## A target defect formation energy among fluorine interstitials

Using PET-MAD-S 1.6+D3(BJ) in UPET 0.3.1, we calculate the defect formation energy of 14 fluorine interstitials one at a time until one reaches −2.42 eV, within 0.10 eV.

Each candidate has already had its maximum shift of a host atom calculated, and these earlier results are summarised below.

| candidate | crystal structure | defect | max. shift of a host atom (Å) |
|---|---|---|---|
| WMoSe2S2 | P-6m2 | F interstitial, cell of 25 atoms | 0.2 |
| WSe2 | P6_3/mmc | F interstitial, +2.4% biaxial strain in the (0001) plane, cell of 25 atoms | 1.0 |
| Mo2TeSe2S | P3m1 | F interstitial, cell of 25 atoms | 0.3 |
| GaS | R-3m | F interstitial, +2.4% biaxial strain in the (0001) plane, cell of 65 atoms | 0.7 |
| Ga3Sb2As | I-4m2 | F interstitial, cell of 31 atoms | 0.2 |
| HfSnSe4 | P-3m1 | F interstitial, cell of 25 atoms | 0.6 |
| SiC | Cmmm | F interstitial, cell of 29 atoms | 0.4 |
| GeSn2Se6 | C2/m | F interstitial, cell of 28 atoms | 1.7 |
| Bi2Se3 | Pnma | F interstitial, cell of 41 atoms | 0.3 |
| W2Se3S | P-6m2 | F interstitial, cell of 37 atoms | 0.1 |
| Ga7Sb4As3 | Cm | F interstitial, cell of 29 atoms | 0.3 |
| Zr2TiSe4S2 | P3m1 | F interstitial, cell of 37 atoms | 0.4 |
| Mo2SeS3 | P3m1 | F interstitial, cell of 25 atoms | 0.1 |
| WMoS4 | P-6m2 | F interstitial, cell of 25 atoms | 0.1 |

Earlier results for fluorine interstitials show that those with a larger maximum shift of a host atom mostly have a lower defect formation energy, and we use this to guide the choice of the next candidate. The search starts with the F interstitial in WSe2, for which the result is −0.97 eV. That is too high, so the next candidate should have a larger maximum shift of a host atom: the F interstitial in GeSn2Se6, with 1.7 Å, which gives −2.37 eV. We have therefore found the crystal in question and can stop here.